The search determines the biaxial strain in the (10-10) plane at which the volume per atom of Zn3CdS4 (P3m1) reaches 21.4 Å³ to within 0.1 Å³, using PBE calculations in the unnamed plane-wave code. The runs are restricted to -0.75, 0, +0.75 and +1.5 %.

The first run, at 0 %, gives 21.6 Å³.

With the current value too high, the search moves to -0.75 %, because stretching a crystal usually gives it more volume. This setting gives 21.4 Å³.

The result matches the target of 21.4 Å³ within the tolerance, so the search ends after two runs.